Calculations with rVV10 in VASP, one candidate at a time, are used to find which of 10 crystals that contain hafnium has a band gap of 1.00 eV, within 0.20 eV. From earlier calculations we already know the formation energy of every candidate. These values are collected in the following table.

```
candidate          formation energy (eV/atom)
HfTiTe6 (Pm)                            -0.48
HfVPd3Se10 (Cm)                         -0.48
Hf2CS2 (I4/mmm)                         -0.91
Hf3SeS5 (R3)                            -1.63
HfSnTe2Se2 (P2/m)                       -0.58
ZrHfTi2S8 (P-1)                         -1.55
HfO2 (Pca2_1)                           -3.76
HfCdCu2O4 (P4mm)                        -1.36
Hf2SeS3 (Cm)                            -1.60
Hf2SiGeO8 (I-4m2)                       -3.06
```

We can be guided by a trend seen before in crystals that contain hafnium: those with a higher formation energy mostly have a smaller band gap. We start with HfO2. The calculation gives 4.28 eV. Since the value is too high, we look for a higher formation energy. Hf3SeS5, at -1.63 eV/atom, gives 0.90 eV. Since this crystal meets the target, the search is finished after two runs.